## Worked example: tuning the onset of strong absorption of SrSnO3 (I4/mcm) through the pressure

For SrSnO3 (I4/mcm), we look for the pressure at which the onset of strong absorption comes to 5.632 eV, allowing a deviation of 0.030 eV. Each run uses r2SCAN (shifted to the r2SCAN0 gap) in VASP 6.6.1. Calculations are available only at the following settings: 0, 1.5, 3 and 6 GPa.

The first run, at 3 GPa, gives 5.913 eV. The value is too high, but one result does not show the direction. A second run at 1.5 GPa gives 5.789 eV. Fitting a straight line to the last two results puts the target at roughly −0.4 GPa. Running at 0 GPa, the nearest setting, gives 5.649 eV. Since this result is within the tolerance of the target, no further run is needed.